The question is which of 13 crystals of three elements has a maximum zone-centre phonon frequency without LO shift of 468.5 cm⁻¹, within 10.0 cm⁻¹. The maximum zone-centre phonon frequency without LO shift is calculated one candidate at a time with r2SCAN+D3(BJ)-ATM in the unnamed plane-wave code. The candidates and their volumes per atom, known from earlier calculations, are shown in the table below.

```json
[
  {"candidate": "Al4Se3S", "structure": "P3m1", "volume per atom (Å³)": 24.28},
  {"candidate": "Al3AsP2", "structure": "P3m1", "volume per atom (Å³)": 21.08},
  {"candidate": "KNbO3", "structure": "P4mm", "volume per atom (Å³)": 12.87},
  {"candidate": "Zn3CdS4", "structure": "P-43m", "volume per atom (Å³)": 20.70},
  {"candidate": "MgGeO3", "structure": "Cmcm", "volume per atom (Å³)": 9.03},
  {"candidate": "Al2SbAs", "structure": "P3m1", "volume per atom (Å³)": 25.79},
  {"candidate": "YSc4N5", "structure": "I4/m", "volume per atom (Å³)": 11.98},
  {"candidate": "LiTaS3", "structure": "R3c", "volume per atom (Å³)": 18.82},
  {"candidate": "ScAlO3", "structure": "R3c", "volume per atom (Å³)": 9.69},
  {"candidate": "Ga5InP6", "structure": "Cm", "volume per atom (Å³)": 20.92},
  {"candidate": "Sr2TiO4", "structure": "I4/mmm", "volume per atom (Å³)": 13.49},
  {"candidate": "RbScO2", "structure": "P6_3/mmc", "volume per atom (Å³)": 16.33},
  {"candidate": "Sc4AlN5", "structure": "C2/m", "volume per atom (Å³)": 10.72}
]
```

The choice of candidates follows a trend seen in earlier results for crystals of three elements. In these, a larger volume per atom usually comes with a lower maximum zone-centre phonon frequency without LO shift.

First, Ga5InP6 is calculated. The result is 390.6 cm⁻¹.

The value is below the target. The next candidate needs a smaller volume per atom. LiTaS3 has 18.82 Å³ and gives 468.2 cm⁻¹.

This crystal meets the requirement. The search ends after two runs.